The task is to find the pressure at which KZnF3 (cubic perovskite) has a density of 4.383 g/cm³, to within 0.020 g/cm³. The density is calculated with PBE+D3(BJ) in SIESTA. We are restricted to runs at 0, 3, 6 and 12 GPa.

At 0 GPa, the first calculation gives 3.890 g/cm³. It is known that pressure raises the density. Since the value so far is too low, this points the search toward 3 GPa, and that setting gives 4.030 g/cm³. From a straight line through the two latest points, the target should be near 10.6 GPa. At 12 GPa, the nearest possible setting, we get 4.377 g/cm³. This is within the tolerance of the target, so the search ends here.